The question for Li3AgBrCl3 (I4mm) is at which thickness of a film with (100) faces its ionisation energy reaches 5.58 eV, within 0.03 eV. We answer it with PBE calculations in GPAW with local orbitals. The setup allows runs at 5.2, 7.8, 10.3 and 12.9 Å only, and nothing in between.

Our first calculation was done at 10.3 Å. It gives 5.68 eV. That is too high, and one run does not tell us which way to go, so we made a second run at 7.8 Å. It gives 5.71 eV. The last step went the wrong way, so the next run is at 12.9 Å, on the other side. It gives 5.58 eV. With 5.58 eV at 12.9 Å, the target is reached, and the search is complete after three runs.